At which biaxial strain in the (001) plane does KNaH2S2 (Pm) have a volume per atom of 20.91 Å³? Tolerance 0.02 Å³. Runs use PBE in Quantum ESPRESSO 7.5. Settings are limited to -1.5, -1, -0.5 and 0 %. Other values cannot be run.

Run 1, at 0 %, gives 21.39 Å³.

So far the value is too high. We know that stretching a crystal usually gives it more volume. That points to -1 %, which gives 21.07 Å³.

By a straight line through the last two points, the target lies at about -1.50 %. The run at -1.5 %, the closest setting available, gives 20.91 Å³.

Close enough to 20.91 Å³. Search done after three runs.